Here we search for the biaxial strain in its plane at which the ionisation energy of MoTe2 (single layer) equals 4.966 eV to within 0.010 eV, using PBEsol in GPAW 26.7.0. The workflow supports runs at 0, +1.2, +2.4 and +3.6 % and at no other settings.

The first run, at +3.6 %, gives 5.107 eV. A first run at the outermost setting gave a value that was too high. The only way to go from there is toward the other end, so we tried +1.2 % next and got 4.995 eV. The last step went the right way but not far enough, so we go further, to 0 %. That gives 4.943 eV. Neither 0 % nor +1.2 % gets within the tolerance of the target, although 4.966 eV sits between their results and the two settings are neighbours. The closer result belongs to 0 %, at 4.943 eV. Drawing a straight line between the two results, the target would be reached at about +0.5 %.